Calculations with mBJ in VASP 6.6.1 are used to find which of 13 crystals that contain hydrogen has a minimum direct gap of 7.030 eV, within 0.300 eV. They are made for one candidate at a time. The geometry of each crystal comes from an earlier relaxation with PBEsol, which is a different method from the one used here. What we know in advance is the mean atomic mass of each candidate, shown in the table below.

```
candidate	mean atomic mass (u)
AlHO2 (Pa-3)	15.0
V2AgHO6 (R3)	30.7
Li2TiZnH8 (P-1)	11.3
NaBH4 (P4_2/nmc)	6.3
MgBe2H6 (C222)	5.4
MgZnTl2H6 (Fm-3m)	50.4
AlHO2 (Pnnm)	15.0
Rb2MgZnH6 (Fm-3m)	26.7
NaGaH4 (P4_2/nmc)	16.1
KH (rock salt)	20.1
NaTlH2O2 (Pm)	43.6
KInH2S2 (Pm)	36.7
NaAgH2O2 (P2_12_12)	27.5
```

For crystals that contain hydrogen, previous results indicate that the mean atomic mass and the minimum direct gap tend to move in opposite directions, those with a higher mean atomic mass mostly having a smaller minimum direct gap. We use this to pick candidates.

First we calculate NaAgH2O2, which gives 3.068 eV.

To bring the value up, we move to a lower mean atomic mass and take NaBH4, at 6.3 u. The calculation gives 9.142 eV.

Too high. Following the rule of thumb, we choose AlHO2 (Pa-3), whose mean atomic mass of 15.0 u is higher, and find 7.170 eV.

Its result lies within the tolerance of the target, so this is the crystal sought, found after three runs.